### Adjusting biaxial strain in the (001) plane to reach a chosen mean nearest-neighbour distance in TiSi (Pnma)

Goal for TiSi (Pnma): find the biaxial strain in the (001) plane that gives a mean nearest-neighbour distance of 2.4691 Å, to within 0.0007 Å. Runs are done in the unnamed code at the PBEsol level. The available settings are -0.5, 0, +0.5 and +1 %, and no others can be run.

Starting at −0.5 %, the calculation gives 2.4642 Å. Current value too low. As stretching a crystal usually moves its atoms apart, +0.5 % is the setting to try now. It gives 2.4707 Å. Between −0.5 % and +0.5 % the value must cross the target. At 0 % the result is 2.4674 Å. Result: no setting found. The target, 2.4691 Å, lies between what 0 % and +0.5 % give. These two are neighbours and both fall outside the tolerance. Of the two, +0.5 % is closer, at 2.4707 Å. A linear estimate places the target near +0.26 %.